### Finding the share of Pb replaced by Sb at which BaMg2Pb2 (P4/nmm) reaches a target density

At what share of Pb replaced by Sb does BaMg2Pb2 (P4/nmm) reach a density of 6.38 g/cm³, within 0.09 g/cm³? Calculations with PET-OMat-S in UPET can answer that, as follows. The set of settings is fixed at 0, 25, 50, 75 and 100 %, and runs outside that set are not possible.

Starting at 25 %, the calculation gives 5.97 g/cm³. That is too low, and from one run alone it is not clear which way to go, so a second run is made at 75 %. It gives 5.06 g/cm³.

Drawing a straight line through the last two points puts the target near 2 %. I used 0 %, the closest available setting, and got 6.36 g/cm³. This result is close enough to 6.38 g/cm³, and the search ends after three runs.

Here are all the runs described above, in the order they were made:

| share replaced (%) | density (g/cm³) |
|---|---|
| 25 | 5.97 |
| 75 | 5.06 |
| 0 | 6.36 |